## Selecting among crystals that contain hafnium by effective hole mass

Using RPBE in VASP, we calculate the effective hole mass of 8 crystals that contain hafnium one by one until a value of 2.511 mₑ, within 0.060 mₑ, is found.

Earlier calculations give the band gap for every candidate, as listed in the following table.

```
candidate   structure  band gap (eV)
HfSiC2           P3m1           0.77
ZrHfSiGeO8      I-4m2           4.40
HfTiGe2O8        Immm           1.41
Zr2HfTiO8        Immm           2.48
ZrHfTiGeO8        I-4           3.14
SrHfO3         P4/mbm           3.73
ZrHfGe2O8       I-4m2           3.80
ZrHfPb2O6        P4mm           2.33
```

For crystals that contain hafnium, earlier results indicate that the effective hole mass is mostly larger where the band gap is larger. This trend guides the search.

1. We start with SrHfO3, which gives 1.294 mₑ.
2. The value is too low. We therefore turn to ZrHfSiGeO8, whose band gap is larger at 4.40 eV, and obtain 3.008 mₑ.
3. The linear estimate from the last two results places the target near a band gap of 4.21 eV. The closest remaining candidate is ZrHfGe2O8, at 3.80 eV, which yields 2.507 mₑ.

It is the crystal that was looked for, and the search ends here.